The question is at which strain along [010] under uniaxial stress the density of states near the Fermi level of NbRh (Pmma) reaches 0.84 states/eV per atom, within 0.01 states/eV per atom. I answered it with SCAN calculations in VASP 6.6.1. The crystal structures were relaxed with r2SCAN beforehand, and these calculations use those geometries. We can run the calculations at -2, -1, 0, +1 and +2 % and at no other setting.

I started at 0 %, which gives 0.90 states/eV per atom. That is too high, and one run does not show which way to go, so the second run is at -2 %. It gives 0.84 states/eV per atom. That is within the tolerance, so the search stops here.